This search targets a band gap of 4.24 eV (within 0.01 eV) for Zr2HfSiO8 (I-4), varying the pressure. All runs use PBE in VASP. Runs can be performed at 0, 5, 10, 15 and 20 GPa, but not at any intermediate setting.

Starting at 0 GPa, we obtain 4.09 eV. Our first choice was an extreme setting, and its result was too low. All remaining candidates therefore lie on one side, and 10 GPa comes next, with a result of 4.24 eV. The result falls within the tolerance, and no further runs are needed.